This entry searches 10 films that contain arsenic for an electron affinity of 3.90 eV within 0.03 eV. Each candidate is calculated in turn with PBEsol in SIESTA 5.4.2. Before these calculations, all structures had been relaxed with PBE.

Known band gap of the candidates, from earlier calculations:

| candidate | crystal structure | film | band gap (eV) |
|---|---|---|---|
| Ga3SbAsP(11-20) | P3m1 | 8.2 Å | 0.99 |
| Ga5SbAs4(11-20) | R3m | 4.1 Å | 1.47 |
| Al3B2As3P2(11-20) | R3m | 3.7 Å | 1.57 |
| RuOsAs4(110) | P2/m | 5.3 Å | 0.15 |
| AlIn2As2N(100) | Imm2 | 7.7 Å | 0.17 |
| AlGa4SbAs4(100) | Imm2 | 8.3 Å | 0.85 |
| TlAs(110) | zinc blende | 9.0 Å | 0.32 |
| Ga4As3P(11-20) | R3m | 6.0 Å | 0.36 |
| Al2GaAs3(100) | – | 8 Å, As at the surface | 1.13 |
| Ga2In3AsP4(11-20) | R3m | 6.2 Å | 0.58 |

Earlier results for films that contain arsenic show that those with a larger band gap mostly have a smaller electron affinity. This trend guides the choice of candidates, and it applies only to films that contain arsenic.

First candidate: TlAs(110), giving 4.34 eV. The next candidate, Ga3SbAsP(11-20), has a larger band gap of 0.99 eV and gives 3.83 eV. By linear estimate from the last two results, the target lies near a band gap of 0.90 eV. The closest remaining candidate, AlGa4SbAs4(100) at 0.85 eV, gives 3.89 eV. The value lies within the tolerance, so this crystal is the answer to the search.